This study searches among 11 crystals of two elements for one with a density of 7.1 g/cm³, to within 0.3 g/cm³, calculating candidates one by one with r2SCAN+D4 in the unnamed plane-wave code. The table below gives the known mean atomic mass of every candidate.

```
candidate	mean atomic mass (u)
In3As (Cu3Au type)	105
AlN (rock salt)	20
SiC (wurtzite)	20
AgRh (WC type)	105
Ag2O (Pn-3m)	77
Zr3S2 (R32)	68
SiO2 (rutile)	20
EuS (rock salt)	92
ZrC (rock salt)	52
TaN (P6/mmm)	97
Li3Pb (Fm-3m)	57
```

Among crystals of two elements, a higher mean atomic mass has mostly gone together with a higher density in earlier results, and the search uses this as a guide.

The first calculation, for SiC, yields a density of 3.2 g/cm³.

As the result falls short of the target, we turn to a crystal with a higher mean atomic mass, namely Li3Pb (57 u), which yields 5.2 g/cm³.

A straight line through the last two results puts the target at a mean atomic mass of about 92 u. Of the candidates left, EuS (92 u) comes nearest, and it gave 6.1 g/cm³.

The value is below the target. The next candidate therefore has a higher mean atomic mass: In3As, at 105 u, gives 7.2 g/cm³.

This crystal meets the requirement, and the search is complete after four runs.